Using PBE0 in PySCF 2.15.1, I search for the pressure at which the band gap of CdTe (zinc blende) equals 2.14 eV, within 0.02 eV. The geometries were fixed in advance by a relaxation with PBEsol, and these calculations used them as they were. The settings at which I am able to carry out runs are 0, 1.5, 3 and 6 GPa.

The first run, at 3 GPa, gives 2.39 eV.

The value so far is too high, but I do not yet know which way to go. A second run at 0 GPa gives 2.14 eV. The result is close enough to the target, so I end the search after two runs.